Worked solution: a target ionisation energy among films with (11-20) faces

I search 12 films with (11-20) faces for an ionisation energy of 7.189 eV, allowing 0.070 eV. One candidate at a time, I compute the ionisation energy with HSE06@PBE in GPAW 26.7.0. I did not relax the structures again, as this had been done beforehand with r2SCAN. Earlier calculations give the band gap of each candidate, as listed below.

| candidate | crystal structure | film | band gap (eV) |
|---|---|---|---|
| Ga2AsP(11-20) | R3m | 9.8 Å | 1.50 |
| NaYS2(11-20) | R-3m | 9.8 Å | 3.04 |
| ZnCdHgTe3(11-20) | P3m1 | 6.7 Å | 1.94 |
| ZnCdSe2(11-20) | P3m1 | 8.3 Å | 2.60 |
| Zn2HgTe3(11-20) | P3m1 | 8.8 Å | 1.97 |
| Al2GaAsP2(11-20) | P3m1 | 3.9 Å | 2.84 |
| AlGa2AsP2(11-20) | P3m1 | 7.9 Å | 1.91 |
| In3AsP2(11-20) | P3m1 | 4.2 Å | 2.34 |
| MgZnO2(11-20) | P3m1 | 9.8 Å | 3.87 |
| GaAlAs2(11-20) | P3m1 | 16.0 Å | 1.77 |
| MgCdTe2(11-20) | R3m | 11.4 Å | 2.47 |
| NaCNO(11-20) | R3m | 6.9 Å | 5.91 |

In earlier results for films with (11-20) faces, the ionisation energy is mostly higher when the band gap is larger. This tells me which candidate to try.

I begin with Ga2AsP(11-20) and get an ionisation energy of 5.484 eV. The result is below the target. Next I try MgZnO2(11-20), whose band gap is larger (3.87 eV), and obtain 7.173 eV. With this I have found the crystal for the target of 7.189 eV after two runs.